The question is at which thickness of a film with (0001) faces the band gap of Ga2O3 (R-3c) reaches 3.145 eV, within 0.020 eV. I answered it with calculations using PBEsol in Quantum ESPRESSO 7.5. As for the grid, it covers 6.7, 9, 11.2 and 13.5 Å and nothing in between, since no other settings could be run.

A first run at 11.2 Å yields 2.832 eV.

Since the value is too low and a single point gives no direction, I tried 13.5 Å next, which gives 2.812 eV.

That step went the wrong way, so the next run is at 9 Å, on the other side. It gives 2.909 eV.

Right direction, not far enough. Going further to 6.7 Å gives 3.142 eV.

That matches 3.145 eV within tolerance, so the search is done.